# Search among crystals of space group I-42m for a given band gap

This search covers 12 crystals of space group I-42m, and the aim is a band gap of 3.24 eV within 0.10 eV. Candidates are calculated one by one with AM05 in VASP. Before these calculations, all structures were relaxed with r2SCAN. The following table gives the mean atomic mass of each candidate, which is already known.

\begin{tabular}{lr}
\hline
candidate & mean atomic mass (u) \\
\hline
Cu2HgSnS4 & 71.8 \\
SrZrAl2O6 & 32.9 \\
TiFeCu2Se4 & 68.3 \\
SrTiAl2O6 & 28.5 \\
BeAl2SiN4 & 18.4 \\
SrHfAl2O6 & 41.6 \\
MgAg2SnS4 & 60.9 \\
SrAl2SnO6 & 35.6 \\
In4GeSb2Se & 106.8 \\
LaLuTi2O6 & 50.6 \\
ZrHf2SnS8 & 68.6 \\
LaLuSc2O6 & 50.0 \\
\hline
\end{tabular}

Among crystals of space group I-42m, a higher mean atomic mass has mostly gone with a smaller band gap in earlier results. The choice of candidates follows this trend.

1. Starting with Cu2HgSnS4, the calculation gives 0.00 eV.
2. Too low. Next comes BeAl2SiN4, whose mean atomic mass is lower, at 18.4 u, and its result is 3.30 eV.

That value lies close enough to 3.24 eV, and this crystal ends the search after two runs.